We look for a crystal with a minimum direct gap of 2.22 eV, allowing 0.08 eV, among 13 crystals of three elements. One candidate at a time is calculated with BLYP in VASP. Before these calculations, the structures had been relaxed with another method, PBE.

Before the search begins, the mean atomic mass is already available for every candidate, as shown below.

| candidate | structure | mean atomic mass (u) |
|---|---|---|
| Hf3Si3N8 | P-6 | 52 |
| Si3Ge3N8 | P-6 | 30 |
| YAl2N3 | P-3m1 | 31 |
| OsSbP | Pmn2_1 | 114 |
| GaPO4 | C222_1 | 27 |
| Ti3Si3N8 | P-6 | 24 |
| Zr3Si3N8 | P-6 | 34 |
| YScN2 | P4/mmm | 40 |
| CaMnSe2 | I4_1/amd | 63 |
| In2Ge2O7 | C2/m | 44 |
| ZrSi2N4 | Pm | 29 |
| TiSiC2 | P6_3mc | 25 |
| K5AuSb2 | R-3m | 79 |

To choose among the candidates, we use what earlier results for crystals of three elements show: a higher mean atomic mass mostly comes with a smaller minimum direct gap.

For GaPO4, the first candidate, the calculated minimum direct gap is 4.38 eV. The value is too high. A higher mean atomic mass should help, so K5AuSb2 (79 u) is next. Its result is 1.07 eV. A linear estimate from the last two results places the target near a mean atomic mass of 61 u. The closest remaining candidate is CaMnSe2, at 63 u. It gives 1.10 eV. Because this is too low, we try Zr3Si3N8, which has a lower mean atomic mass (34 u), and obtain 2.23 eV. The search ends with this crystal, after four runs.